## TlAgI2 (I4/mcm): determination of the biaxial strain in the (001) plane that yields a specified band gap

The aim is to find the biaxial strain in the (001) plane at which the band gap of TlAgI2 (I4/mcm) reaches 1.79 eV, within 0.01 eV. This is determined by calculations with HSE06@PBE in GPAW 26.7.0. Prior to these calculations, the structures had been relaxed using PBEsol. Only the settings -1, -0.5, 0, +0.5 and +1 % can be used for the runs.

Starting at +0.5 % gave 1.81 eV. The value exceeds the target, and with a single point the direction of change is unknown. A second calculation at 0 % gave 1.83 eV. From a straight line through the last two points, the target is expected at approximately +1.00 %, so the nearest available setting, +1 %, was used next, giving 1.79 eV. The target of 1.79 eV is thereby met within the tolerance, and the search was stopped.

A complete list of the runs, in the order in which they were performed, is given in the table below.

```
strain (%)	band gap (eV)
0.5	1.81
0	1.83
1	1.79
```